## Biaxial strain in the (010) plane as a means of setting the volume per atom of HfTa2V2C5 (Immm)

At which biaxial strain in the (010) plane does the volume per atom of HfTa2V2C5 (Immm) attain 10.458 Å³, within a tolerance of 0.030 Å³? This question is addressed by r2SCAN calculations in VASP. Runs could be performed exclusively at -1.6, -0.8, 0, +0.8 and +1.6 %, and no intermediate settings were considered.

We begin at 0 %, which gives 10.574 Å³. The value obtained so far is too high. Since stretching a crystal usually gives it more volume, the next run used -1.6 %, which gave 10.303 Å³. A straight line through the last two runs reaches the target at approximately -0.68 %. The nearest available setting, -0.8 %, gives 10.439 Å³. With this result inside the tolerance, the search is complete after three runs in total.